For BaSn3Pb2O9 (P4/mmm), the strain along [110] under uniaxial stress is varied until the band gap comes within 0.020 eV of 0.846 eV. All runs use PBEsol in VASP. The settings that can be computed are 0, +1.5, +3 and +4.5 %.

The first calculation is done at +1.5 %. It gives 1.101 eV. The value is above the target. A second run at +4.5 % is needed to find the direction. It gives 0.855 eV. The search ends here, after two runs. The result is within the tolerance.